Screening crystals with the fcc structure for a given elastic constant C44

This section searches 9 crystals with the fcc structure for one with an elastic constant C44 of 33.3 GPa within 3.0 GPa. Each candidate's elastic constant C44 is calculated in turn with MEAM, using LAMMPS.

The candidates and their volume per atom, as obtained in earlier calculations, are tabulated below.

| candidate | volume per atom (Å³) |
|---|---|
| Cu | 11.793 |
| Al | 16.542 |
| Li | 21.254 |
| Pd | 14.706 |
| Co | 11.058 |
| Pt | 15.029 |
| Mg | 23.198 |
| Ir | 14.156 |
| Ti | 17.650 |

The choice is guided by earlier results for crystals with the fcc structure, in which a larger volume per atom usually accompanies a lower elastic constant C44. Ir is taken first, and its elastic constant C44 is 269.8 GPa. With the value above the target, a candidate with a larger volume per atom is needed, and Mg (23.198 Å³) gives 25.0 GPa. The result lies below the target. The next choice, Li, has a smaller volume per atom of 21.254 Å³ and gives 9.8 GPa. The result for Li moved away from the target, against the rule of thumb, so the volume per atom is evidently not the only factor. The search continues. Since the result is below the target, Al is chosen next for its smaller volume per atom of 16.542 Å³. Its result is 31.6 GPa. This is the crystal that was sought, and the search ends here.